The effective electron mass of crystals that contain indium and a search for a set value

We search 10 crystals that contain indium for an effective electron mass of 0.18 mₑ, allowing 0.01 mₑ. One candidate at a time is calculated with PBE+D4 in VASP.

The band gap of every candidate is already known from earlier calculations. The table lists these values.

\begin{tabular}{lrr}
\hline
candidate & structure & band gap (eV) \\
\hline
GaInS2 & R3m & 0.93 \\
InAlSb2 & P-4m2 & 0.53 \\
AlInAs2 & P-4m2 & 0.70 \\
GaInSe3 & R3m & 0.33 \\
Ga3InS4 & P3m1 & 1.28 \\
Ga3InTe2Se2 & P3m1 & 0.34 \\
NaInO2 & R-3m & 2.00 \\
Ga3InSe4 & P3m1 & 0.60 \\
AlGaIn2S6 & P-6m2 & 0.38 \\
Ga3InSe2S2 & P3m1 & 0.94 \\
\hline
\end{tabular}

Earlier results hold a useful trend for crystals that contain indium. Their effective electron masses mostly rise with their band gaps, so a larger band gap points to a larger effective electron mass, and this guides the choice.

1. We start with AlGaIn2S6 and obtain 0.10 mₑ.
2. Below the target: the next choice is Ga3InSe2S2, with a larger band gap of 0.94 eV, giving 0.13 mₑ.
3. Linear estimate for the band gap: about 1.87 eV. The nearest remaining candidate, NaInO2 at 2.00 eV, gives 0.27 mₑ.
4. The linear estimate from the last two results places the target near a band gap of 1.32 eV. The closest candidate left is Ga3InS4 (1.28 eV), which yields 0.18 mₑ.

Its value matches the target of 0.18 mₑ within the tolerance, so this is the crystal we were looking for.